Calculations with PBEsol in Quantum ESPRESSO were used to determine at which biaxial strain in the (0001) plane the strain normal to the plane of Ti3O (P312) came to -0.6 %, within 0.1 %. The calculations were restricted to the settings -2, -1, +1 and +2 %, and no other values were accessible.

The search began at -1 %, which gave 0.6 %.

Because a crystal that is stretched in a plane usually gets thinner across it, and the value obtained so far was too high, the appropriate next setting was +1 %. It gave -0.6 %.

That value was close enough to -0.6 %, and no further runs were made. In total the search took two runs.